The question addressed is which of 11 crystals that contain palladium has a bulk modulus of 62 GPa, within 1 GPa. The bulk modulus is calculated one candidate at a time with rVV10 in the unnamed code. For each candidate, the formation energy has been determined in earlier calculations. These values are collected in the table below.

```
candidate	formation energy (eV/atom)
PdSe2 (CdI2 type)	-0.26
Pd2SiGeS6 (Cm)	-0.54
TiPdS4 (P2/m)	-0.82
V2Pd3S8 (P-3m1)	-0.68
PdSiS3 (C2/m)	-0.62
HfPdS4 (P2/m)	-0.93
PdS2 (Pbca)	-0.39
PdSe2O5 (C2/c)	-0.74
PdSe2 (Pa-3)	-0.24
PdSeS (P2_1/c)	-0.30
ZrPdS4 (P2/m)	-0.92
```

Earlier results for crystals that contain palladium show that those with a higher formation energy mostly have a higher bulk modulus. This trend is used to guide the choice of candidates.

A first calculation was made for PdSiS3, giving 30 GPa. Since the result was too low, PdSe2 (Pa-3) was chosen next for its higher formation energy of -0.24 eV/atom. A value of 82 GPa was obtained. A linear estimate from the last two results places the target near a formation energy of -0.39 eV/atom. The closest remaining candidate is PdS2, at -0.39 eV/atom, for which 48 GPa was obtained. The linear estimate based on the last two results is a formation energy of about -0.33 eV/atom. Since PdSeS, with -0.30 eV/atom, comes nearest among the remaining candidates, it was chosen, and 44 GPa was found. With PdSeS, the result moved in the wrong direction, contrary to the rule of thumb. The formation energy alone is evidently not decisive, and the search was carried on. Since the result was too low, PdSe2 (CdI2 type) was chosen next for its higher formation energy of -0.26 eV/atom. A value of 62 GPa was obtained. The result matches the target, 62 GPa, and this crystal is accepted. The search is completed after five runs.